## Finding the pressure that gives TaNb2N3 (P-3m1) a specified mean nearest-neighbour distance

The task is to find the pressure at which the mean nearest-neighbour distance of TaNb2N3 (P-3m1) reaches 2.1799 Å, within 0.0010 Å. This is answered by calculations with PBE in VASP. Only the settings 0, 2.5, 5, 7.5 and 10 GPa are available for the runs.

A first run is made at 0 GPa. It gives 2.2010 Å. It is known that pressure usually brings the atoms closer together. As the value so far is too high, the next setting lies on the side this indicates, and the run at 5 GPa gives 2.1903 Å. A straight line through the last two runs reaches the target at about 9.9 GPa. The nearest available setting is 10 GPa, which gives 2.1803 Å. The target is thus met within the tolerance, and the search concludes after three runs.